**Screening palladium-doped crystals by substitution energy**

We look for a substitution energy of 0.640 eV, within 0.090 eV, among 13 palladium-doped crystals. One crystal is calculated at a time. The method is PET-OMat-S, and the program is UPET. Previously calculated values of the distance to the site's neighbours are shown below. Each row is one candidate.

```
candidate  crystal structure                      defect  mean distance to neighbours (Å)
Cu3PSe4               Pmn2_1  Pd-doped, cell of 32 atoms                             2.51
TiAg                  P4/nmm  Pd-doped, cell of 32 atoms                             2.92
Cu6PtAs                Fm-3m  Pd-doped, cell of 32 atoms                             2.64
AlCu                    C2/m  Pd-doped, cell of 30 atoms                             2.64
NbN                NiAs type  Pd-doped, cell of 36 atoms                             2.39
CoCu               NiAs type  Pd-doped, cell of 36 atoms                             2.56
Cu3Au             Cu3Au type  Pd-doped, cell of 32 atoms                             2.64
Li2GaRh                F-43m  Pd-doped, cell of 32 atoms                             2.63
CuSbS2                  Pnma  Pd-doped, cell of 32 atoms                             2.44
CdTe             zinc blende  Pd-doped, cell of 32 atoms                             2.67
Ni4As3Se5                 R3  Pd-doped, cell of 24 atoms                             2.55
NiSi2               fluorite  Pd-doped, cell of 24 atoms                             2.45
LuInAu2              Heusler  Pd-doped, cell of 32 atoms                             2.96
```

The choice of candidate relies on earlier results for palladium-doped crystals. In those results, the substitution energy is mostly lower where the distance to the site's neighbours is larger. For Pd-doped CoCu, the first candidate, the substitution energy is -0.145 eV. The last result is too low. A smaller distance to the site's neighbours should help, so Pd-doped NiSi2 (2.45 Å) is calculated. It gives 0.659 eV. This matches the target of 0.640 eV within the tolerance. The search ends with this crystal.